Task: among 16 sheets that contain tin, find one with an energy above the bulk of 0.48 J/m² to within 0.01 J/m². Candidates are calculated one after another with r2SCAN+D3(BJ) in the unnamed plane-wave code.

Earlier calculations give the layer spacing for all candidates, collected in this table.

```
candidate         form  layer spacing (Å)
Sn3TeSe8      2 layers               6.33
ZnSn3O4       3 layers               4.64
ZnSnSe2       2 layers               8.02
MgSn5O6       2 layers               4.85
TiSn3SeS7     2 layers               5.96
NbSnSeS3      2 layers               5.91
CdSn5O6       2 layers               4.78
Hf3SnSe2S6    2 layers               6.05
Sn4Se5S3      2 layers               6.15
Sn3Se5S       4 layers               6.21
Pt2Sn3S10     2 layers               5.80
Zr2TiSnN4Cl4  3 layers               8.04
SnF4          4 layers               3.89
PtSn2Se2S4    2 layers               5.90
Sn2SeS3       4 layers               6.05
CuSnO2        3 layers               4.50
```

The choice is guided by earlier results for sheets that contain tin, where a larger layer spacing mostly came with a lower energy above the bulk.

Starting with MgSn5O6: 0.46 J/m². That falls short. Trying a smaller layer spacing with ZnSn3O4 (4.64 Å) gives 0.49 J/m². That matches 0.48 J/m² within the tolerance, so this is our crystal.